**Which thickness of a film with (0001) faces gives MgO (P6_3/mmc) the right electron affinity**

So, for MgO (P6_3/mmc): which thickness of a film with (0001) faces brings its electron affinity to 2.278 eV, to within 0.004 eV? We'll work it out with PBE, using VASP. The runs are limited to 6.3, 8.5, 10.6 and 12.7 Å, with nothing in between.

The first run, at 10.6 Å, gives 2.214 eV.

The value is below the target, but one run doesn't tell us which way to move. At 6.3 Å we get 2.278 eV. This is close enough to 2.278 eV, within the tolerance, so the search is done after two runs.